Search among 12 crystals of four elements for an effective electron mass of 0.61 mₑ, within 0.03 mₑ. Each candidate is calculated separately with WC, using GPAW. The structures used here are those relaxed with PBEsol.

For each candidate, the minimum direct gap is already available from previous calculations:

| candidate | structure | minimum direct gap (eV) |
|---|---|---|
| Ca2TiSnO6 | P4mm | 2.584 |
| Al2GaP2N | I-4m2 | 0.389 |
| MgCd3Sn4O8 | P3m1 | 0.954 |
| Y2ScAlO6 | R-3 | 4.383 |
| NaPTeSe | R3m | 0.989 |
| CaSnPbCl6 | P312 | 2.872 |
| AlGa2InO6 | R3 | 2.823 |
| CdPbTeSe | P3m1 | 1.041 |
| Mg2SiGeO6 | Cc | 3.403 |
| CaZrAl2O6 | R32 | 3.711 |
| Zn4Te2SeS | Cm | 0.823 |
| ZnPbTeSe | P3m1 | 0.940 |

For crystals of four elements, earlier results indicate that the effective electron mass is mostly larger where the minimum direct gap is larger. The choice of candidates follows this trend. For Al2GaP2N, the first candidate, the calculated effective electron mass is 0.12 mₑ. The value is below the target. The next candidate, Ca2TiSnO6, has a larger minimum direct gap of 2.584 eV and yields 0.68 mₑ. Since the value exceeds the target, we move to a smaller minimum direct gap and take CdPbTeSe, whose minimum direct gap is 1.041 eV. The result is 0.33 mₑ. The search ends without a match. From the results so far and the rule that guided the search, the wanted crystal should have a minimum direct gap between 1.041 eV and 2.584 eV, but none of the untried candidates falls in that interval. The closest result was that of Ca2TiSnO6, at 0.68 mₑ.